We're looking through 13 films with (010) faces for a density of states near the Fermi level of 0.230 states/eV per atom, with a tolerance of 0.040 states/eV per atom. The density of states near the Fermi level of each candidate is calculated with PBE in Quantum ESPRESSO as we go. Earlier calculations have the mean nearest-neighbour distance for all the candidates, listed below.

| candidate | crystal structure | film | mean nearest-neighbour distance (Å) |
|---|---|---|---|
| PtIrO4(010) | Cmmm | 6.5 Å | 1.9837 |
| CoAuSi2(010) | Pmn2_1 | 11.0 Å | 2.3412 |
| WSiGe(010) | Cmcm | 12.1 Å | 2.6061 |
| Ni2Pt(010) | P2_1/m | 6.7 Å | 2.4668 |
| ZrTa2C3(010) | Immm | 6.8 Å | 2.1972 |
| NbW(010) | Cmmm | 4.6 Å | 2.6838 |
| TaNbCN(010) | Cm | 7.5 Å | 2.1380 |
| Ta2WCN2(010) | Amm2 | 18.4 Å | 2.0526 |
| Ni2SiGe(010) | P2_1/m | 6.8 Å | 2.2828 |
| TiSiGe(010) | Imm2 | 5.2 Å | 2.6524 |
| YNbSi4(010) | Amm2 | 7.3 Å | 2.5505 |
| ZrTi2N3(010) | Immm | 4.4 Å | 2.0958 |
| W5Mo(010) | Cmmm | 6.8 Å | 2.6979 |

Because earlier results for films with (010) faces show a larger mean nearest-neighbour distance mostly paired with a higher density of states near the Fermi level, the mean nearest-neighbour distance guides which candidate to try.

1. The search opens with YNbSi4(010), with a density of states near the Fermi level of 0.587 states/eV per atom.
2. That is too high, so a crystal with a smaller mean nearest-neighbour distance comes next: CoAuSi2(010), with a mean nearest-neighbour distance of 2.3412 Å. It gives 0.350 states/eV per atom.
3. From a straight line through the last two results, we'd want a mean nearest-neighbour distance around 2.2352 Å. That points to ZrTa2C3(010) (2.1972 Å), with a result of 0.215 states/eV per atom.

That matches 0.230 states/eV per atom, so the search ends here after three runs.